**Screening crystals that contain tin by longitudinal speed of sound**

We search 12 crystals that contain tin for a longitudinal speed of sound of 6.66 km/s, within 0.10 km/s, calculating one candidate at a time with PBEsol in the unnamed plane-wave code. Here is the mean nearest-neighbour distance for each candidate, taken from earlier calculations.

```
candidate    structure  mean nearest-neighbour distance (Å)
CuAg5Sn6           R-3                                2.723
In2Au2Sn         P-3m1                                2.815
CdCu2SnSeS3         Cm                                2.344
Sc2SiSnO7           Cm                                1.820
AlFe2Sn           R-3m                                2.486
In2Ni3Sn         P-6m2                                2.603
Sn4S5             I4/m                                2.687
Ca2SnO4         P2_1/c                                2.052
InCu2Sn          P-6m2                                2.584
SiGe4SnN8           Pm                                1.824
ZnAg2SnS4        I-42m                                2.391
NiCuPd2Sn4        C2/m                                2.593
```

If we look at earlier results for crystals that contain tin, a larger mean nearest-neighbour distance mostly comes with a lower longitudinal speed of sound. We choose the next candidate with that in mind.

1. Our first calculation, for Sn4S5, gives a longitudinal speed of sound of 4.08 km/s.
2. Since we're below the target, we try Ca2SnO4, with its smaller mean nearest-neighbour distance of 2.052 Å. It gives 4.10 km/s.
3. Too low. We move to a smaller mean nearest-neighbour distance and take Sc2SiSnO7, whose mean nearest-neighbour distance is 1.820 Å. It gives 6.80 km/s.
4. A straight line through the last two results aims at a mean nearest-neighbour distance near 1.832 Å. So we run SiGe4SnN8, whose mean nearest-neighbour distance of 1.824 Å is the closest left, and get 6.68 km/s.

This crystal meets 6.66 km/s, and we need to look no further.